Out of 13 crystals that contain germanium, we want the one with an effective hole mass of 0.586 mₑ, give or take 0.100 mₑ. Each candidate gets its own r2SCAN run in the unnamed plane-wave code.

Here is what earlier calculations give for the band gap of each candidate.

| candidate | structure | band gap (eV) |
|---|---|---|
| Mg2SiGeSe6 | R3 | 0.626 |
| MgGeAsN | P3m1 | 1.308 |
| Th2SiGeO8 | I-4m2 | 5.122 |
| Cd2SiGeAs4 | I-4 | 0.586 |
| Mg2SiGeAs4 | I-4 | 1.463 |
| CaMgGe | half-Heusler | 0.946 |
| Al2GeSe | I-42d | 1.549 |
| GeO2 | P4_12_12 | 4.198 |
| Mg2TiGeO6 | C2/m | 2.684 |
| MgZnGeSnO6 | R3 | 3.137 |
| ScInGe2O7 | C2 | 3.654 |
| SiGeSn2O8 | I-4m2 | 2.517 |
| Cs2Ag2SiGeO6 | C2 | 2.005 |

Here is a useful trend. Among crystals that contain germanium, when the band gap is larger, the effective hole mass is mostly larger too. Earlier results show this. We follow it. Let's begin with ScInGe2O7. We get 1.592 mₑ. The value is too high, so we move to a smaller band gap. We take Cs2Ag2SiGeO6 (2.005 eV) and get 1.225 mₑ. That's above the target. We go for a smaller band gap: MgGeAsN, with 1.308 eV. Result: 0.225 mₑ. Linear estimate: a band gap of about 1.560 eV. Closest remaining: Al2GeSe, at 1.549 eV. Value: 0.531 mₑ. Good. This is the crystal we wanted.